# Finding the biaxial strain in the (0001) plane that gives CdSnO3 (R32) a chosen density

Our target is a density of 6.703 g/cm³ for CdSnO3 (R32), within 0.020 g/cm³. We vary the biaxial strain in the (0001) plane and calculate each setting with MACE-MPA-0 in MACE 0.3.16. The answer has to come from a fixed set of settings, because runs are possible only at -3, -1.5, 0, +1.5 and +3 %.

The first run, at 0 %, gives 6.933 g/cm³.

The value so far is too high. Since stretching a crystal usually lowers its density, we move to +1.5 %, which gives 6.824 g/cm³.

If we draw a straight line through the last two results, it hits the target near +3.2 %. At +3 %, the nearest setting, we obtain 6.710 g/cm³.

This is within the tolerance, so the search stops here.